To find which of 13 crystals of three elements reaches a mean nearest-neighbour distance of 1.91 Å within 0.04 Å, the mean nearest-neighbour distance is calculated for one candidate after another with MACE-MPA-0 in MACE.

The table below lists the mean atomic mass already known for each candidate.

| candidate | mean atomic mass (u) |
|---|---|
| GeSn2Se3 (P-3m1) | 91.16 |
| Y4P2Se3 (P-6m2) | 72.72 |
| CaHfO3 (P4mm) | 53.31 |
| CaZn2As2 (P-3m1) | 64.14 |
| Ti4Au3Ir (P4/mmm) | 121.82 |
| K2Zn2O3 (P2_1/c) | 36.71 |
| CoAgSi2 (Pmn2_1) | 55.74 |
| HfVC (P3m1) | 80.48 |
| LaCoNi4 (Cmmm) | 72.10 |
| TiAl10W (P312) | 41.79 |
| TaSi4C5 (P3m1) | 35.33 |
| Si3P2N2 (Pm) | 24.89 |
| Co2NiSi6 (C2/m) | 38.34 |

For crystals of three elements, previous results link a higher mean atomic mass to a larger mean nearest-neighbour distance in most cases, which informs the next choice.

First calculated: GeSn2Se3, at 2.93 Å. Too high. The next choice is TaSi4C5, whose mean atomic mass is lower at 35.33 u. It yields 1.93 Å. The target value 1.91 Å is met by this crystal, and the search stops.